Sought: the biaxial strain in the (0001) plane that gives KMgNiIO6 (P312) a mean nearest-neighbour distance of 2.047 Å, within 0.002 Å. All runs were made with PBEsol in VASP. No settings other than 0, +1.2, +2.4 and +3.6 % were considered in the calculations.

The value obtained in the first run, at +3.6 %, is 2.067 Å. The next run used +1.2 %, which gave 2.047 Å. This setting was chosen on the side indicated by physics, since stretching a crystal usually moves its atoms apart and the preceding value was too high. This value lies within the tolerance, so the search was concluded after two runs.